### Setting the minimum direct gap of Pb2TeSe (P4mm) through the strain along [001] under uniaxial stress

Here is the question. At which strain along [001] under uniaxial stress does the minimum direct gap of Pb2TeSe (P4mm) reach 0.751 eV, within 0.010 eV? We answer it with HSE06@PBE calculations in GPAW. The structures were relaxed beforehand. That was done with r2SCAN. Nothing between the listed points is computed. The available settings are -1, -0.5, 0, +0.5 and +1 %.

First try: 0 %. That gives 0.681 eV.

Too low. With only one point, the direction is unclear. A second run at −0.5 % gives 0.630 eV.

The last two runs define a straight line. That line reaches the target around +0.69 %. So we go to +0.5 %, which gives 0.751 eV.

That is close enough to the target. The search took three runs.